### Search over pressure for a chosen elastic constant C11 of LiBr (rock salt)

Target: an elastic constant C11 of 153.49 GPa for LiBr (rock salt), within 4.00 GPa. Setting varied: pressure. Each run is calculated with PET-OMAD-S in UPET. Only the settings 0, 5, 10 and 15 GPa are supported for runs.

At 0 GPa, the first run yields 53.91 GPa. With the first run at an end of the range and its value too low, only one direction is left to explore. The workflow continues with 10 GPa: 144.00 GPa. The direction was right, the step too small. Continuing to 15 GPa gives 154.05 GPa. The result matches the target 153.49 GPa within the tolerance, so no further runs are needed.

The complete sequence of runs, as performed, is given in the table that follows.

\begin{tabular}{lr}
\hline
pressure (GPa) & C11 (GPa) \\
\hline
0 & 53.91 \\
10 & 144.00 \\
15 & 154.05 \\
\hline
\end{tabular}